Our aim is to tune the strain along [010] under uniaxial stress until the mean nearest-neighbour distance of Si5Ge3 (Amm2) equals 2.365 Å within 0.001 Å, with every step computed using r2SCAN in GPAW. The settings available for the runs are limited to -2.4, -1.6, -0.8 and 0 %.

We begin at 0 %, where the calculation yields 2.382 Å. The result up to this point is too high. It is known that stretching a crystal usually moves its atoms apart, so the setting has to be shifted accordingly, and with −1.6 % the calculation gives 2.371 Å. A straight line through the last two runs reaches the target at about −2.47 %. The nearest available setting is −2.4 %, and there the result is 2.365 Å. That is within the tolerance around the target of 2.365 Å, which brings the search to an end.